# HfSi2SnO8 (I-4m2): shear strain between [100] and [001] required for a target mean nearest-neighbour distance

The shear strain between [100] and [001] is sought at which HfSi2SnO8 (I-4m2) has a mean nearest-neighbour distance of 1.715 Å, within 0.001 Å, using calculations with PBE in VASP. Calculations are available only at 0, +1.5, +3 and +4.5 %.

The search starts at 0 %, which gives 1.724 Å. The value from the first run, made at an extreme setting, exceeds the target. With the search thus confined to one side, +3 % follows and gives 1.718 Å.

Drawn through the last two runs, a straight line meets the target at about +4.5 %. The next run is at +4.5 %, the nearest setting, and gives 1.715 Å. The search thus ends after three runs, the target of 1.715 Å being met within the tolerance.